## Search among crystals that contain indium for a specified effective electron mass

To find which of 9 crystals that contain indium reaches an effective electron mass of 0.123 mₑ (within 0.006 mₑ), candidates were run one by one with LDA in CP2K. Below are the candidates with their band gap, obtained in earlier calculations.

```
candidate            band gap (eV)
Sc2InN3 (Immm)                1.00
In4GeO8 (C2/m)                1.03
AlGaIn2P4 (Pm)                0.90
AlIn2N3 (I-4m2)               0.61
Al3GaIn2N6 (P31m)             1.65
Al3Ga2InSb4P2 (C2)            0.31
AlGaInN3 (Cm)                 1.43
YAl2Ga2InP6 (Cm)              1.16
AlGaIn4As2P4 (C222)           0.61
```

Within crystals that contain indium, the band gap and the effective electron mass have tended to rise together: those with a larger band gap mostly have a larger effective electron mass. This informs the choice.

1. Run 1: In4GeO8, with 0.200 mₑ.
2. That is too high, so a crystal with a smaller band gap is next: AlIn2N3, with a band gap of 0.61 eV. It gives 0.100 mₑ.
3. Since the result falls short, AlGaIn2P4 is chosen for its larger band gap of 0.90 eV. Result: 0.124 mₑ.

Since this crystal fits, the search stops after three runs.